**Crystals that contain sulfur: selecting by transverse speed of sound**

Search among 10 crystals that contain sulfur for a transverse speed of sound of 1.70 km/s, within 0.04 km/s. Each transverse speed of sound is calculated separately, with PET-MAD-S 1.6+D3(BJ) in UPET 0.3.1. Below is the volume per atom for each candidate, taken from earlier calculations.

| candidate | structure | volume per atom (Å³) |
|---|---|---|
| Zn2Cd2SeS3 | Pmm2 | 22.74 |
| GeSnTeS3 | P1 | 27.86 |
| Mg5Te4S | I-4m2 | 30.61 |
| Mg2Zn3SeS4 | R3m | 21.10 |
| TiSnS4 | I-4 | 25.66 |
| Cd6SeS5 | P3m1 | 25.50 |
| Li2LaBiS4 | C2/m | 21.73 |
| Cd3Hg2Se2S3 | R3m | 26.61 |
| In4TeS3 | Pm | 25.83 |
| ZnAlPS | R3m | 19.73 |

For crystals that contain sulfur, a larger volume per atom mostly goes with a lower transverse speed of sound. We use this to pick the next candidate.

For Mg2Zn3SeS4, the first candidate, the calculation gives 2.71 km/s. The result is above the target. So the next pick is Cd3Hg2Se2S3, with a larger volume per atom of 26.61 Å³. It gives 1.45 km/s. A straight line through the last two results puts the target at a volume per atom of about 25.52 Å³. Of the candidates left, Cd6SeS5 comes nearest, at 25.50 Å³. It gives 1.68 km/s. The result is within the tolerance. The search ends with this crystal.